Sought here is a crystal among 10 crystals that contain nickel with a volume per atom of 12.4 Å³, within 0.5 Å³. Values come from rev-vdW-DF2 in Quantum ESPRESSO 7.5, one candidate at a time. The table below lists the mean atomic mass of each candidate, which is already known.

```
candidate         mean atomic mass (u)
NiPtS2 (R3m)                        79
CrNi2Se4 (P-42m)                    69
NiO2 (CdI2 type)                    30
NiSe (NiAs type)                    69
GaNi (CsCl type)                    64
NiRhAs2Se6 (C2)                     79
NiHg (CsCl type)                   130
NiBN2 (P-6m2)                       24
NiPb2N2 (I4/mmm)                   100
NiO2 (P-3m1)                        30
```

The choice is guided by earlier results for crystals that contain nickel: where the mean atomic mass is higher, the volume per atom is mostly larger too.

Starting with NiSe gives 15.2 Å³.

Above target, so the search moves to a lower mean atomic mass: GaNi at 64 u gives 12.1 Å³.

The search ends here, after two runs: this crystal meets the target, 12.4 Å³.